We search 14 crystals that contain lanthanum for a crystal whose bulk modulus is 39 GPa to within 5 GPa. Each candidate is calculated separately with MACE-MPA-0, using MACE.

The formation energy of each candidate is known from earlier calculations and is listed in the table below.

| candidate | structure | formation energy (eV/atom) |
|---|---|---|
| La2AlRuO6 | R-3 | −2.8297 |
| KLaTiRuO6 | P4/mmm | −2.5162 |
| La2AlGaO6 | R-3 | −3.1493 |
| LaNbSiGeO8 | I-4m2 | −2.6370 |
| NaLaTi2O6 | Pmm2 | −3.1944 |
| La2MgPb | P6_3/mmc | −0.1658 |
| LaYTa2O8 | P2 | −3.4229 |
| LaSeO | Cmce | −2.7180 |
| LaYSiGeO7 | P1 | −3.0660 |
| LaInRh2Pb | I4mm | −0.4166 |
| LaGa3 | Cu3Au type | −0.4994 |
| LaAlO3 | cubic perovskite | −3.4590 |
| La3Au3As4 | I-43d | −0.9322 |
| LaAgTeS | P2_1/c | −1.2890 |

Among crystals that contain lanthanum, a higher formation energy has mostly gone with a lower bulk modulus in earlier results. This guides which candidate to try next.

La2AlGaO6 is the first candidate. Its result is 180 GPa. Because the last result is too high, the next choice is La2MgPb, a crystal with a higher formation energy (−0.1658 eV/atom). It gives 38 GPa. The result is within the tolerance, so this is the crystal we were looking for.